Which of 12 crystals of space group P-4m2 has a volume per atom of 22.42 Å³, to within 0.50 Å³? We calculate the volume per atom with HSE06 in the unnamed plane-wave code, one candidate at a time.

Before any calculation, we already know the mean atomic mass of each candidate, as listed below.

```
candidate	mean atomic mass (u)
Ga3CuP2Se2	61.58
Al2W5Mo	133.64
Zn2SeO	56.43
ScAlN2	24.99
ZnGeP2	49.99
LiGa3As2Se2	65.49
Ga3CuP2Te2	73.73
Ga3CuAs2Se2	72.56
NbV5Ni2	58.13
ZrTiNi2Ge2	66.96
MgCdSe2	73.66
InCuSe2	84.08
```

We let earlier results for crystals of space group P-4m2 guide the choice. In those, a higher mean atomic mass mostly came with a larger volume per atom.

Our first candidate, ScAlN2, has a volume per atom of 12.32 Å³.

Too low, then, and so the next candidate should have a higher mean atomic mass. We take Ga3CuP2Te2 (73.73 u) and find 23.75 Å³.

By a straight-line estimate, we want a mean atomic mass of about 68.06 u. The remaining candidate closest to this is ZrTiNi2Ge2, at 66.96 u, and it gives 15.68 Å³.

A straight line through the last two results puts the target at a mean atomic mass of about 72.61 u. Among the crystals left, Ga3CuAs2Se2 comes nearest, with 72.56 u, and it gives 22.57 Å³.

This value is within the tolerance, so this crystal is the one we wanted.